# Screening crystals that contain platinum by bulk modulus

The aim is to find, among 9 crystals that contain platinum, one whose bulk modulus is 301.4 GPa within 6.0 GPa. Candidates are done one at a time, with SevenNet-l3i5 in SevenNet.

For each candidate, the formation energy is already known from earlier calculations. The values follow.

```
candidate      structure  formation energy (eV/atom)
MnAl5Co2NiPt          Pm                       −0.67
PtRhIr2           I4/mmm                        0.01
V2PtP2Br2           C2/m                       −0.62
NiPtRu2           P4/mmm                        0.11
MnPt3         Cu3Au type                       −0.36
LaZn2Pt3            Cmmm                       −0.81
SrZnPt              Ima2                       −0.59
FeCoPt6             P4mm                       −0.08
Fe6Co2NiPt3         Amm2                       −0.19
```

Earlier results on crystals that contain platinum give a trend. Where the formation energy is higher, the bulk modulus is mostly higher. The choice of candidate follows it.

First comes MnPt3, with a bulk modulus of 217.7 GPa. Since this falls short of the target, the search moves to a higher formation energy. PtRhIr2 has 0.01 eV/atom and gives 299.1 GPa. With 299.1 GPa, PtRhIr2 meets the target of 301.4 GPa.